The question here is which of 14 crystals of three elements has a volume per atom of 18.994 Å³, within 0.600 Å³. The volume per atom is calculated one candidate at a time with PBEsol in VASP 6.6.1.

The mean atomic mass of each candidate is already known and is listed in the following table.

```
candidate  structure  mean atomic mass (u)
Li5SbO5         C2/m                  21.5
Pr2ZnO4       I4/mmm                  58.7
SnSiO3           R32                  39.0
Ga3In2N5        R-3m                  50.9
SiGeSn          Imm2                  73.1
B2AsP            R3m                  31.9
MgZn2Se3       I-4m2                  65.3
NiPtSi4         R-3m                  61.0
YZrAg6          R-3m                 103.4
AlNiW4          R-3m                 136.8
TaPtSi4         Amm2                  81.4
TaNb3Se6          Pm                  93.3
Ti3CoS6          R-3                  39.5
SmLuTe2         R-3m                 145.1
```

Among crystals of three elements, a higher mean atomic mass has mostly gone together with a larger volume per atom in earlier results. The search uses this as a guide. The search begins with Ti3CoS6. Its calculated volume per atom is 15.593 Å³. This is too low, so a crystal with a higher mean atomic mass is next: NiPtSi4, whose mean atomic mass is 61.0 u. It gives 14.576 Å³. Against expectation, the result for NiPtSi4 is further off. The mean atomic mass is only a rough guide, and the search proceeds. Since the value is too low, the next candidate is TaNb3Se6, with a higher mean atomic mass of 93.3 u. Its result is 19.467 Å³. The search is complete after three runs, with this crystal as the result.